The question is at which share of Te replaced by Se the volume per atom of ZnCdTe2 (P-4m2) reaches 28.969 Å³, within 0.300 Å³. This can be answered with calculations using PBE in VASP 6.6.1. The set of settings is fixed at 0, 25, 50, 75 and 100 %, and runs outside that set are not possible.

A first run at 100 % comes out at 26.563 Å³. At an end of the range, the first value was too low. There is nothing further out to try, so the search steps inward to 50 %, where the value is 29.587 Å³. The target lies between the results at 50 % and 100 %, so the next run is at 75 %, between the two. It gives 28.026 Å³. No setting hits the target. The target of 28.969 Å³ lies between the results for 50 % and 75 %, which are neighbouring settings, but neither result is within tolerance. The closest is 50 %, with 29.587 Å³. A straight line between the two results reaches the target at about 60 %.